We are looking among 13 crystals that contain aluminium for one with an effective hole mass of 0.402 mₑ, give or take 0.040 mₑ. Each candidate is calculated separately with PBEsol in the unnamed code.

For each candidate, the minimum direct gap is already known from earlier calculations, as listed here.

\begin{tabular}{lrr}
\hline
candidate & structure & minimum direct gap (eV) \\
\hline
Al2InP3 & P3m1 & 1.845 \\
CaAlNO & Pmc2\_1 & 2.327 \\
GaAlN2 & P-6m2 & 1.862 \\
Al2GaInSb4 & P-4m2 & 0.465 \\
Al2GaAsP2 & Imm2 & 1.524 \\
RbKAl2Br8 & Cmmm & 2.228 \\
BeAl2SiP4 & I-42m & 1.167 \\
CaAl4As4Se & R3m & 1.118 \\
AlCu2BSe4 & I-4 & 1.379 \\
Al5InSb6 & Pmm2 & 1.033 \\
Al3In2N5 & Immm & 2.114 \\
YAl4N5 & I4/mmm & 0.570 \\
AlGaInP3 & Cm & 1.586 \\
\hline
\end{tabular}

Among crystals that contain aluminium, a larger minimum direct gap has mostly gone with a larger effective hole mass in earlier results. That guides which candidate we try.

Starting with BeAl2SiP4, we get 0.333 mₑ.

Too low, which points to a larger minimum direct gap. AlCu2BSe4, at 1.379 eV, gives 0.395 mₑ.

This is the crystal we were after, found after two runs.